We want to know at what biaxial strain in the (10-10) plane the band gap of AlAgO2 (R-3m) comes to 2.639 eV, give or take 0.010 eV. To find out, we run HSE06 in the unnamed code. Runs can only be done at the following settings: 0, +0.8, +1.6 and +2.4 %.

At 0 %, our first calculation gives 2.838 eV. The first run, at the outermost setting, gave a value that is too high. With that, the search can only move in one direction. Next comes +1.6 %, with a result of 2.640 eV. That falls within the tolerance, so the search is finished.